Finding the biaxial strain in the (100) plane for a target density in In2Ge2O7 (C2/m)

Target: a density of 5.73 g/cm³ ± 0.01 g/cm³ for In2Ge2O7 (C2/m), by adjusting the biaxial strain in the (100) plane. Calculations: HSE06, VASP. Runs are restricted to -3.6, -2.4, -1.2 and 0 %, and no other settings can be requested.

We start at 0 % and obtain 5.66 g/cm³. The current result is too low, and stretching a crystal usually lowers its density. The search therefore moves to −2.4 % and obtains 5.81 g/cm³.

From a linear estimate the target lies at about −1.1 %. Running at the nearest setting, −1.2 %, yields 5.73 g/cm³. With this result inside the tolerance, the search is complete.